**Which of the crystals of space group Pm has the wanted Young's modulus**

The task is to find, among 11 crystals of space group Pm, a crystal with a Young's modulus of 158 GPa, give or take 9 GPa. We compute the candidates one by one with PET-OMat-S in UPET 0.3.1.

The table lists the mean nearest-neighbour distance of each candidate from earlier calculations.

```
candidate       mean nearest-neighbour distance (Å)
Ni3Pd3Sn2                                      2.66
Zr2NiPtSi4                                     2.52
ZrNiPt2Si4                                     2.44
Ta2Nb2V2C5N                                    2.10
Al2GaInSb4                                     2.71
Mg3ZnCd4Te5Se3                                 2.69
FePd3B4                                        2.00
Hf2SiGeO8                                      1.92
Ti4Nb4Si5Ge3                                   2.61
Pd4Ir4Si5Ge3                                   2.45
CoNiCuAgSn4                                    2.60
```

Among crystals of space group Pm, mean nearest-neighbour distance and Young's modulus mostly move in opposite directions: a larger mean nearest-neighbour distance tends to mean a lower Young's modulus. This guides our choice.

The first candidate is Pd4Ir4Si5Ge3. Its Young's modulus comes out as 179 GPa. Above target. CoNiCuAgSn4 has a larger mean nearest-neighbour distance, 2.60 Å, and gives 77 GPa. Below target. Zr2NiPtSi4 has a smaller mean nearest-neighbour distance, 2.52 Å, and gives 152 GPa. This is the crystal we wanted. We stop here.